## Search over biaxial strain in the (0001) plane for a given volume per atom of CdHgS2 (P3m1)

For CdHgS2 (P3m1), we look for the biaxial strain in the (0001) plane at which the volume per atom equals 27.3 Å³ within a tolerance of 0.1 Å³. The answer is found by running PET-OMat-S calculations in UPET at several settings. Calculations in this data set can be run only at -1.2, 0, +1.2 and +2.4 %, and no intermediate settings are available.

At 0 %, the starting point, the calculation yields 26.6 Å³.

The result up to here was too low. Given that stretching a crystal usually gives it more volume, the appropriate next setting was +2.4 %, and it gave 27.3 Å³.

As this lies within the tolerance of the target, the search ended at this point.